The task is to find, among 9 crystals that contain germanium, a crystal whose formation energy is -0.34 eV/atom to within 0.08 eV/atom. I run PBE calculations in SIESTA 5.4.2 for one candidate after another. The following table lists the volume per atom for every candidate, as known from earlier calculations.

| candidate | structure | volume per atom (Å³) |
|---|---|---|
| Zn3Ge | I4/mmm | 16.0 |
| Mg2SiGeO6 | Cm | 10.9 |
| TaNb2WGe4 | R3m | 18.2 |
| Si8GeSn3 | Cm | 24.6 |
| LaAl2Ge2 | P-3m1 | 23.0 |
| CaMgGe4O10 | P1 | 11.5 |
| Ta3Si5Ge | Cm | 15.1 |
| Ga4Ge3 | C2/m | 20.6 |
| Co2Ni2Si3Ge | P1 | 12.5 |

Among crystals that contain germanium, a larger volume per atom mostly goes with a higher formation energy, as earlier results show. This tells me which candidate to try.

First I calculate Zn3Ge, which gives 0.13 eV/atom. That is too high, so I turn to a crystal with a smaller volume per atom: Co2Ni2Si3Ge, whose volume per atom is 12.5 Å³. It gives -0.41 eV/atom. This crystal meets the requirement, so no further candidates need to be checked.